## Worked exercise: searching crystals of space group R-3c for a given band gap

Our target is a band gap of 3.75 eV, with a tolerance of 0.20 eV. The candidates are 13 crystals of space group R-3c. We compute their band gaps one by one with SCAN in VASP.

Earlier calculations provide one number per candidate, the volume per atom. The table shows them.

| candidate | volume per atom (Å³) |
|---|---|
| ScBO3 | 10.01 |
| LiNbO3 | 10.81 |
| GaF3 | 11.37 |
| Cs6Br4O | 42.96 |
| ZnCO3 | 9.26 |
| ZrHgS3 | 22.62 |
| LaScO3 | 13.29 |
| MnCO3 | 10.14 |
| YAlO3 | 10.04 |
| Ga2O3 | 9.68 |
| MgCO3 | 9.14 |
| LuYO3 | 13.90 |
| Al2O3 | 8.44 |

Earlier results give us a guide for crystals of space group R-3c. In them, the volume per atom and the band gap mostly move in opposite directions. So a larger volume per atom points to a smaller band gap. The first candidate is ScBO3. Its band gap comes out as 4.85 eV. The result exceeds the target. The next candidate should have a larger volume per atom. We take LuYO3, whose volume per atom is 13.90 Å³, and obtain 3.64 eV. This lies within the tolerance. The search therefore stops at this crystal.